# On the choice of biaxial strain in the (100) plane that gives Sr2NbAlO6 (P4/mmm) a desired mean nearest-neighbour distance

The question here is at which biaxial strain in the (100) plane the mean nearest-neighbour distance of Sr2NbAlO6 (P4/mmm) reaches 2.052 Å, within 0.002 Å, and calculations with r2SCAN in VASP are used to answer it. At our disposal are runs at the settings -3, -2, -1 and 0 % and at no others, and it is within this set that the answer has to be found.

A first calculation at 0 % yields 2.084 Å. It is known that stretching a crystal usually moves its atoms apart. With the current value too high, this fixes the side on which the search must continue, and the run with -2 % returned 2.053 Å. The result falls within the tolerance of the target, and the search is complete after two runs.